# Identifying a crystal with a prescribed mean nearest-neighbour distance among crystals of space group P3m1

The question considered here is which of 12 crystals of space group P3m1 reaches a mean nearest-neighbour distance of 1.8995 Å to within 0.0300 Å. Calculations in CP2K with PBEsol address it, candidate by candidate.

The following table lists the known mean atomic mass of each candidate.

```
candidate	mean atomic mass (u)
AuPdSn2	135.2
Cd2SeS	84.0
SrAl2CdSb	75.2
PtTeSe	133.9
HfTa2SiC4	77.1
LuScO3	53.6
Si5Ge5Pb2	76.5
WSi2C3	46.0
Al2InSb2As	81.2
TiAl2CoNi2	46.4
In3AsPN	77.4
WMoSiC	80.0
```

As earlier results for crystals of space group P3m1 show, those with a higher mean atomic mass mostly have a larger mean nearest-neighbour distance as well, and this relationship informs the order in which candidates are examined.

For HfTa2SiC4, the first crystal considered, the mean nearest-neighbour distance comes out as 2.0058 Å. This value is too high, so a crystal with a lower mean atomic mass is considered next: SrAl2CdSb, whose mean atomic mass is 75.2 u. It gives 2.8358 Å. The value obtained for SrAl2CdSb moved in the wrong direction, indicating that the mean atomic mass is not all that governs the result. Since the result exceeds the target, the next candidate is chosen with a lower mean atomic mass. This is WSi2C3, with a mean atomic mass of 46.0 u, and its calculation yields 1.9107 Å. The result matches the target of 1.8995 Å within the tolerance, so this crystal is identified as the one sought.